## Finding the share of Ag replaced by Au that gives MgAg (CsCl type) a target density

For MgAg (CsCl type), the density should come to 8.32 g/cm³, within 0.20 g/cm³. Calculations with PET-OMAD-S in UPET 0.3.1 determine the share of Ag replaced by Au needed. Calculations are available only at the following settings: 0, 25, 50, 75 and 100 %.

We start at 25 % and obtain 7.32 g/cm³. The result falls short of the target. A second run at 50 %, needed to find the direction, yields 8.43 g/cm³. This lies within the tolerance of the target, so the search ends after two runs. Between the runs, an interpolation places 8.32 g/cm³ at about 47.5 %.